### Screening crystals of space group Cm that contain sulfur for a target density

Candidates come from a set of 11 crystals of space group Cm that contain sulfur, and r2SCAN calculations in the unnamed code give the density of each in turn until one reaches 5.059 g/cm³, within 0.100 g/cm³. We already know the mean atomic mass of each candidate. The values follow.

| candidate | mean atomic mass (u) |
|---|---|
| CdCu2SnSeS3 | 67 |
| MgZn5S6 | 45 |
| BeCu2SiSeS3 | 42 |
| Cu2GeS3 | 49 |
| MgHg5S6 | 102 |
| Zn3Ga3Sb2AsS3 | 68 |
| MgCd5S6 | 65 |
| Tl3AsSe2S | 125 |
| In4Te5S | 113 |
| ZnCd2Hg2S5 | 85 |
| Zn2SeS | 60 |

Earlier results for crystals of space group Cm that contain sulfur show that those with a higher mean atomic mass mostly have a higher density. This guides the choice of the next candidate.

The search begins with MgHg5S6. Its density comes out at 6.627 g/cm³. This is too high, so the next candidate has a lower mean atomic mass: Zn2SeS, at 60 u. It gives 4.759 g/cm³. The last two results suggest, by a linear estimate, a mean atomic mass of about 67 u, so the next candidate is CdCu2SnSeS3 (67 u). Its result is 5.036 g/cm³. That identifies the crystal in question, which ends the search after three runs.